You wanted to know what biaxial strain in the (010) plane brings the mean nearest-neighbour distance of Pb4Te2SeS (Pmm2) to 3.0484 Å, give or take 0.0020 Å. I ran PBE calculations in VASP 6.6.1 to find out. The calculations can only be run at -1.6, -0.8, 0, +0.8 and +1.6 %.

At 0 %, the starting point, the result was 3.0814 Å. Because stretching a crystal usually moves its atoms apart, a value that is too high tells you which side of the range to search. I therefore went to -0.8 % and got 3.0692 Å. Going by a straight line through the two most recent runs, the target should lie near -2.16 %. I used the nearest available setting, -1.6 %, which gave 3.0495 Å. That falls within the tolerance, so no further runs were needed.

The table below gathers all of those runs, in the order they were made.

```
strain (%)  mean nearest-neighbour distance (Å)
0                                        3.0814
-0.8                                     3.0692
-1.6                                     3.0495
```